At what strain along [11-20] under uniaxial stress does the band gap of AlInP2 (R3m) come to 1.393 eV (within 0.005 eV)? To find out, we ran PBE calculations in ABINIT. Only a fixed set of settings is available for runs, namely 0, +0.75, +1.5 and +2.25 %.

The first run, at +2.25 %, gives 1.288 eV. The first run already used the setting at one end of the range, and the result came out too low. That leaves only the settings on one side, so the next run uses +1.5 %, which gives 1.327 eV. A linear estimate from the last two runs gives about +0.23 %. The nearest setting we can use is 0 %, and it gives 1.392 eV. With 1.392 eV at 0 %, we are within range of 1.393 eV. The search needed three runs.